# Setting the transverse speed of sound of CdS (zinc blende) through the biaxial strain in the (001) plane

Target: a transverse speed of sound of 1.784 km/s for CdS (zinc blende), within 0.006 km/s. The setting varied is biaxial strain in the (001) plane, and each run is carried out with PBEsol in Quantum ESPRESSO. The workflow supports runs at the following settings only: -3.6, -2.4, -1.2 and 0 %.

The first run, at -2.4 %, gives 1.841 km/s.

Too high. A single run cannot indicate the direction of change, so we try -3.6 % next, which gives 1.785 km/s. That is within the tolerance of the target value, and no further runs are needed.